Which of 12 crystals that contain boron has an effective electron mass of 0.651 mₑ, within 0.020 mₑ? The effective electron mass is calculated with PBE+D3(BJ) in GPAW for one candidate at a time. The table below lists the band gap of every candidate, taken from earlier calculations.

```
candidate          band gap (eV)
B4PN3 (R-3m)                2.38
NaBF4 (Cmcm)                8.02
AlBN2 (P-3m1)               2.05
ScAlB10N12 (Imm2)           2.96
CaB2I8 (P-3m1)              1.31
MgB2Br8 (P-3m1)             2.11
B2PN (Cmm2)                 0.55
CdB2I8 (P-3m1)              0.61
InB5N6 (P-62m)              3.11
AlBBiAs (R3m)               0.33
GaB3P2N2 (Pmm2)             0.32
InB7N8 (Amm2)               0.35
```

Within crystals that contain boron, earlier results link a larger band gap to a larger effective electron mass in most cases. The candidates are chosen accordingly.

1. First, AlBBiAs is calculated, giving an effective electron mass of 0.045 mₑ.
2. To raise the value, the next candidate is InB5N6, with a larger band gap of 3.11 eV. Its result is 0.996 mₑ.
3. A straight line through the last two results places the target at a band gap of about 2.10 eV. Of the remaining candidates, MgB2Br8 comes closest with 2.11 eV, and it gives 0.572 mₑ.
4. A linear estimate from the last two results puts the target near a band gap of 2.30 eV. The nearest remaining candidate is B4PN3 (2.38 eV), which yields 0.649 mₑ.

With this result the search for a crystal matching 0.651 mₑ is complete.